For Sn (diamond), a pressure of -1.6 GPa is wanted, with a tolerance of 0.1 GPa. The isotropic strain is changed from run to run, and the pressure is calculated each time with LDA in the unnamed code. Runs are restricted to a fixed set of settings, namely -3, -2.5, -2, -1.5, -1, -0.5, +0.5, +1, +1.5, +2, +2.5 and +3 %.

To begin with, a calculation is made at -2 %. It gives 3.1 GPa. A value that is too high has been obtained. As compressing the lattice raises the pressure, the next run is made at -0.5 %. This run yields 0.7 GPa. From the last two runs, a straight line gives about +0.94 % for the target. The closest available setting, +1 %, is chosen, and -1.3 GPa is found. The last step went in the right direction but not far enough. The next run is therefore made further on, at +1.5 %, and gives -1.8 GPa. No available setting gives a result within the tolerance. The target, -1.6 GPa, falls between the results of +1 % and +1.5 %, which are adjacent settings. Of these, +1.5 % comes closest, with -1.8 GPa. If a straight line is drawn between the two results, it meets the target at roughly +1.30 %.